Which of 12 films with (11-20) faces has a surface energy of 0.584 J/m², within 0.050 J/m²? I calculate the surface energy with MACE-MPA-0+D3(BJ) in MACE 0.3.16, one candidate at a time.

The mean nearest-neighbour distance of each candidate is known from earlier calculations and is listed below.

| candidate | crystal structure | film | mean nearest-neighbour distance (Å) |
|---|---|---|---|
| LiNbO3(11-20) | R3c | 5.1 Å | 1.8778 |
| AlInCdO4(11-20) | R3m | 6.7 Å | 1.9716 |
| MgHgTeSe(11-20) | R3m | 6.7 Å | 2.6424 |
| Rb2LiFeF6(11-20) | P-3m1 | 9.1 Å | 2.1158 |
| AsP(11-20) | R3m | 16.3 Å | 2.3526 |
| GaAlN2(11-20) | P3m1 | 6.2 Å | 1.8553 |
| Zn3Cd2Se2S3(11-20) | R3m | 6.0 Å | 2.3672 |
| InCdSbS(11-20) | R3m | 8.8 Å | 2.5980 |
| GaIn2P3(11-20) | P3m1 | 4.1 Å | 2.4084 |
| Li2TaSbO6(11-20) | R-3 | 5.2 Å | 1.9253 |
| MgZnPI(11-20) | P3m1 | 8.5 Å | 2.4141 |
| ScGaN2(11-20) | P3m1 | 6.8 Å | 1.9281 |

For films with (11-20) faces, a larger mean nearest-neighbour distance has mostly gone with a lower surface energy in earlier results, and this guided my choice. Starting with MgHgTeSe(11-20), I obtain a surface energy of 0.372 J/m². The last result falls short, so I turn to InCdSbS(11-20), whose mean nearest-neighbour distance of 2.5980 Å is smaller. This gives 0.443 J/m². Too low, so next comes MgZnPI(11-20) with a smaller mean nearest-neighbour distance of 2.4141 Å, giving 0.430 J/m². Contrary to the rule of thumb, MgZnPI(11-20) took the value further from the target. The mean nearest-neighbour distance clearly does not decide everything, and I go on. To bring the value up, I pick AsP(11-20), with a smaller mean nearest-neighbour distance (2.3526 Å), and get 0.771 J/m². Drawing a straight line through the last two results, I expect the target at a mean nearest-neighbour distance of about 2.3863 Å. Zn3Cd2Se2S3(11-20), with 2.3672 Å, is nearest and gives 0.554 J/m². With this result, the search is complete. This is the crystal I was after.